For Cd7Se2S5 (R3m), we search for the strain along [1-100] under uniaxial stress that yields a volume per atom of 25.91 Å³ within 0.01 Å³, running PET-MAD-S 1.6+D3(BJ) calculations in UPET 0.3.1. Only the settings -1, 0, +1 and +2 % enter the calculations, so the answer must come from among them.

Starting at 0 %, we find 25.89 Å³.

The value so far is too low. Since stretching a crystal usually gives it more volume, the search moves to +1 %, which gives 25.94 Å³.

The target of 25.91 Å³ falls between the results for 0 % and +1 %, and no setting lies between these two. Neither result is within the tolerance. The best available choice is 0 %, with 25.89 Å³, while a straight line between the two results reaches the target at about +0.4 %.